We want to find the thickness of a hydrogen-capped film with (10-10) faces at which SiC (wurtzite) has an electron affinity of 2.148 eV, allowing 0.040 eV either way. Each run is a calculation with RPBE in GPAW. Before these calculations, the crystal structures had been relaxed with a different method, PBEsol. Runs are available at 5.3, 8, 10.7 and 13.3 Å and at no other settings.

To begin, we try 13.3 Å. The result is 2.250 eV. The value from the first run, made at the end of the range, is too high. The remaining settings all lie on one side, so 10.7 Å comes next. It yields 2.133 eV. That result is close enough to 2.148 eV, and we can stop.